At which biaxial strain in the (001) plane does the mean nearest-neighbour distance of BaSrHfTiO6 (P4/nmm) reach 2.168 Å, within 0.001 Å? We answer this with CHGNet 0.3.0 calculations in the chgnet package. Our choice is restricted to -2.25, -1.5, -0.75 and 0 %, because these are the only settings at which a run can be done.

We start at 0 % and obtain 2.174 Å. The current value is too high, and since stretching a crystal usually moves its atoms apart, we choose -1.5 % for the next run. It yields 2.164 Å. The linear estimate from the two latest results is about -0.90 %. The closest setting to that is -0.75 %, which gives 2.169 Å. That is within the tolerance, and the search ends here.